### Finding the right biaxial strain in the (001) plane for a chosen volume per atom in BAs (zinc blende)

At which biaxial strain in the (001) plane does the volume per atom of BAs (zinc blende) reach 13.448 Å³, within 0.020 Å³? Calculations with PBEsol in GPAW 26.7.0 can answer this. Runs were possible at a fixed set of settings only. These were -2.4, -1.6, -0.8 and 0 %.

A first calculation at 0 % gives 13.604 Å³. It is known that stretching a crystal usually gives it more volume. With the value too high, the search turns to −1.6 %. The result there is 13.284 Å³. Fitting a straight line to the last two runs gives about −0.78 %. So the next run is at −0.8 %. It gives 13.444 Å³. This is close enough. At −0.8 %, the value is 13.444 Å³. The search took three runs.